We asked at which number of layers the ionisation energy of WMoO4 (Cm) reaches 6.98 eV, to within 0.02 eV, and answered this with HSEsol calculations in the unnamed code. The geometries entering these calculations come from a prior relaxation with PBE+D3(BJ). Only the settings 1, 2, 3 and 5 layers are accessible in these calculations.

The search begins at 3 layers, with a result of 7.03 eV. This lies above the target. To learn in which direction the value changes, a second run was made at 1 layer, giving 7.29 eV. The last step took the value further from the target. Going the other way, to 5 layers, gives 6.98 eV. This value is close enough to the target of 6.98 eV, and no further runs are needed.